We looked for the share of P replaced by As at which the density of InP (zinc blende) comes to 5.41 g/cm³, give or take 0.04 g/cm³. All runs were done with PBEsol in Quantum ESPRESSO 7.5. Runs exist for 0, 25, 50, 75 and 100 % and for no other settings.

A first calculation at 100 % comes out at 5.58 g/cm³. An extreme setting was tried first. The value there is too high. Only one direction is left open. Setting 50 % is run next. It yields 5.21 g/cm³.

The last two points, joined by a straight line, hit the target at about 77 %. At 75 %, the nearest setting on offer, the result is 5.40 g/cm³. This is close enough to the target of 5.41 g/cm³, and the search ends after three runs.